Which of these 10 crystals that contain manganese has a Fermi velocity of 2.86 ×10⁵ m/s, within 0.09 ×10⁵ m/s? I answered this with PW91 calculations in SIESTA, one candidate after another.

From earlier calculations I already have the mean nearest-neighbour distance for every candidate, listed below.

```
candidate	structure	mean nearest-neighbour distance (Å)
MnNiSb	half-Heusler	2.57
MnFe3	Pmm2	2.41
MnFe2	Fmmm	2.44
MnPd	R-3m	2.70
Mn3Si	Cu3Au type	2.54
MnPd3	Cu3Au type	2.78
MnZn	CsCl type	2.59
Mn2PI	P-6m2	2.65
MnNi3	Cu3Au type	2.52
MnPt3	Cu3Au type	2.78
```

In earlier results for crystals that contain manganese, the mean nearest-neighbour distance and the Fermi velocity mostly rise together, with a larger mean nearest-neighbour distance usually meaning a higher Fermi velocity. This guides my choice. The first candidate is MnPd3, and its Fermi velocity comes out as 3.54 ×10⁵ m/s. Too high, so I move to a smaller mean nearest-neighbour distance and pick MnPd (2.70 Å). The result is 5.10 ×10⁵ m/s. The rule of thumb fails for MnPd: the result moved away from the target. Clearly the mean nearest-neighbour distance is not all that matters. I keep searching. To bring the value down I go to a smaller mean nearest-neighbour distance: MnNi3 at 2.52 Å gives 2.87 ×10⁵ m/s. So this is the one, found after three runs.